Among 10 films with (11-20) faces, a crystal with an electron affinity of 3.44 eV, within 0.05 eV, is sought. Candidates are calculated one after another with PBE, using VASP 6.6.1.

For each candidate, the band gap has already been calculated. The values are as follows.

```
candidate         crystal structure             film  band gap (eV)
TaGaC2(11-20)                   R3m            6.9 Å          0.623
SiGe2Sn(11-20)                  R3m  4.2 Å, H-capped          1.781
Al2SbAs(11-20)                  R3m            4.2 Å          1.693
Al2InP2N(11-20)                P3m1            7.5 Å          1.158
GaInAsP(11-20)                 P3m1            8.3 Å          1.371
AlInSbP(11-20)                  R3m            8.5 Å          0.915
AlGaPN(11-20)                  P3m1            5.2 Å          1.297
CaGaGeH(11-20)                 P3m1            4.2 Å          0.556
GaInN2(11-20)                  P3m1            5.1 Å          0.552
MgZn2HgO4(11-20)               P3m1            6.7 Å          1.018
```

For films with (11-20) faces, the electron affinity is mostly smaller where the band gap is larger, according to earlier results. This relation informs the selection.

The search starts with MgZn2HgO4(11-20), for which the calculation gives 4.71 eV. This is above the target, so a crystal with a larger band gap is taken next. The choice is SiGe2Sn(11-20), whose band gap is 1.781 eV, and it gives 3.23 eV. A linear estimate through the last two points indicates a band gap of about 1.673 eV for the target. The remaining candidate nearest to this is Al2SbAs(11-20), at 1.693 eV, which gives 3.68 eV. The search was closed after three runs. The range in which the sought band gap should lie, 1.693 eV to 1.781 eV, was inferred from the accumulated results and the guiding rule. No untried candidate falls within it. The closest result was 3.23 eV, obtained for SiGe2Sn(11-20).